A search was made among 13 crystals of space group I-42d for a minimum optical phonon frequency of 34.0 cm⁻¹, within 1.0 cm⁻¹, with each candidate calculated in turn using PBE in GPAW 26.7.0. Previously calculated values of the mean nearest-neighbour distance for the candidates were as follows.

```
candidate  mean nearest-neighbour distance (Å)
HfSe2                                   2.5307
LiAlTe2                                 2.6824
LiInS2                                  2.4681
SnSe2                                   2.5732
ZrSe2                                   2.5436
YCuS2                                   2.4306
GeSe2                                   2.4016
SiGe2Sn                                 2.4992
AlAgTe2                                 2.6963
SiSe2                                   2.3140
GaAgTe2                                 2.7072
ZnGeAs2                                 2.4799
GaCuSe2                                 2.4464
```

In earlier results for crystals of space group I-42d, crystals whose mean nearest-neighbour distance was larger mostly had a lower minimum optical phonon frequency. Candidates were chosen with this in mind.

AlAgTe2 was calculated first, and its minimum optical phonon frequency was found to be 32.5 cm⁻¹.

Being too low, the result led to the choice of SnSe2, a crystal with a smaller mean nearest-neighbour distance of 2.5732 Å, which yielded 34.5 cm⁻¹.

With this result the search was complete, as the crystal met the target.